The task is to find, among 11 crystals of space group Cmmm, one whose volume per atom is 24.68 Å³ within 0.60 Å³. Calculations use PBE in VASP 6.6.1, one crystal at a time.

The table gives the known mean atomic mass for every candidate.

| candidate | mean atomic mass (u) |
|---|---|
| ZrWS3 | 74.2 |
| GaIn3SbN | 91.7 |
| LiW | 95.4 |
| LiGeN | 31.2 |
| GaBiSe4 | 99.1 |
| Na3Cl2 | 28.0 |
| LiSi2N2 | 18.2 |
| MoS2 | 53.4 |
| Al2Rh | 52.3 |
| Zn3CdO | 64.9 |
| ZrSn3O8 | 47.9 |

The choice is guided by earlier results for crystals of space group Cmmm: where the mean atomic mass is higher, the volume per atom is mostly larger as well. First: GaIn3SbN, with a volume per atom of 29.61 Å³. The result exceeds the target, so the search moves to a lower mean atomic mass: ZrWS3 (74.2 u) yields 24.41 Å³. This crystal is the one looked for, found after two runs.